## InSb (zinc blende): minimum direct gap controlled by thickness of a film with (110) faces

A series of PBEsol calculations with VASP was used to identify the thickness of a film with (110) faces at which the minimum direct gap of InSb (zinc blende) comes to 0.36 eV, within 0.05 eV. Calculations are available only at the following settings: 4.6, 9.2, 13.8 and 18.4 Å.

The search started at 4.6 Å with a result of 1.30 eV. The first run used the extreme setting and returned a value that was too high. This left settings on a single side of it, of which 13.8 Å was tried next. The result was 0.51 eV. Continuing in the same direction, the calculation at 18.4 Å gives 0.35 eV. The result is within the tolerance, so no further runs were required.

The calculations described above are listed in the following table in the order in which they were performed.

```
thickness (Å)  minimum direct gap (eV)
4.6                               1.30
13.8                              0.51
18.4                              0.35
```